# Crystals that contain lutetium with a desired minimum direct gap

Which of 12 crystals that contain lutetium has a minimum direct gap of 2.7 eV, within 0.1 eV? We calculate the minimum direct gap one candidate at a time with revPBE in GPAW. All crystal structures had been relaxed with PBEsol prior to these calculations.

Known values of mean atomic mass for all candidates are given below.

| candidate | structure | mean atomic mass (u) |
|---|---|---|
| LaLuO3 | P3m1 | 72.38 |
| LuTaO4 | P-4m2 | 69.99 |
| LuCuSbI | P3m1 | 121.79 |
| LuScGa2O6 | P-3m1 | 45.54 |
| LuCuPI | P3m1 | 99.10 |
| LuCuAsI | P3m1 | 110.08 |
| LuGa2BiO6 | P-3m1 | 61.94 |
| LuYAl2O6 | P4/mmm | 41.38 |
| LuYAl2O6 | P-3m1 | 41.38 |
| LuGa2InO6 | P-3m1 | 52.52 |
| LuCuIN | P3m1 | 94.86 |
| LuIn2BiO6 | P-3m1 | 70.96 |

For crystals that contain lutetium, earlier results link a higher mean atomic mass mostly to a smaller minimum direct gap. This guides the selection.

LuCuIN is tried first, with a minimum direct gap of 1.3 eV.

Since the value lies below the target, we turn to LuTaO4, whose mean atomic mass is lower at 69.99 u. It gives 2.7 eV.

This crystal fulfils the requirement, and the search is complete after two runs.